For MgTe (wurtzite), the share of Te replaced by Se is sought that brings the bulk modulus to 39.47 GPa, within 0.50 GPa, using PBEsol calculations in VASP 6.6.1. The accessible settings are limited to 0, 25, 50, 75 and 100 %.

Starting at 50 %, the value is 40.96 GPa. One run cannot show the direction for a value above the target. A run at 25 % is added and gives 38.45 GPa. The search ends without a match. The neighbouring settings 25 % and 50 % give results on either side of 39.47 GPa, both outside the tolerance. 25 % comes closest, with 38.45 GPa. Linear interpolation puts the target at about 35 %.